**On the dependence of the mean nearest-neighbour distance of ZnS (R3m) on pressure**

Calculations with PBEsol, run in the unnamed code, are used to locate the pressure at which the mean nearest-neighbour distance of ZnS (R3m) comes to 2.270 Å, with a tolerance of 0.004 Å. Calculations are available at 0, 3, 6 and 9 GPa and at no other settings.

The first run, at 0 GPa, gives 2.319 Å.
The value so far is too high. Since pressure usually brings the atoms closer together, the next setting is 3 GPa, which gives 2.292 Å.
A straight line through the last two runs reaches the target at about 5.4 GPa. The nearest available setting is 6 GPa, which gives 2.268 Å.
That is close enough to the target of 2.270 Å, so no further run is needed.